**The maximum zone-centre phonon frequency without LO shift of crystals of three elements and the search for a target value**

Which of 10 crystals of three elements has a maximum zone-centre phonon frequency without LO shift of 303 cm⁻¹, within 20 cm⁻¹? We calculated the maximum zone-centre phonon frequency without LO shift with PBE in VASP 6.6.1, one candidate at a time.

For each candidate, the mean nearest-neighbour distance is known from earlier calculations, as shown in the following table.

| candidate | mean nearest-neighbour distance (Å) |
|---|---|
| Ga5SbAs4 (R3m) | 2.5038 |
| Sr3Se2S (P-6m2) | 3.1000 |
| MgCoO2 (P3m1) | 1.9811 |
| GaNi3Hg2 (P4/mmm) | 2.6199 |
| CdZnS2 (R3m) | 2.4095 |
| MgSnP2 (I-42d) | 2.5467 |
| LiTeH (Pmc2_1) | 2.0692 |
| NbGaC2 (R3m) | 2.0266 |
| AlSbAs2 (R3m) | 2.5477 |
| RbYS2 (R-3m) | 2.9179 |

We guided the choice by a trend seen in earlier results for crystals of three elements. Those with a larger mean nearest-neighbour distance mostly show a lower maximum zone-centre phonon frequency without LO shift. The first candidate is NbGaC2. Its maximum zone-centre phonon frequency without LO shift is 740 cm⁻¹. The value is too high. The next candidate, Ga5SbAs4, has a larger mean nearest-neighbour distance of 2.5038 Å and gives 257 cm⁻¹. The linear estimate for the mean nearest-neighbour distance is 2.4584 Å. Among those left, CdZnS2 is closest, at 2.4095 Å. Its value is 309 cm⁻¹. It is therefore the crystal we were looking for. The search took three runs.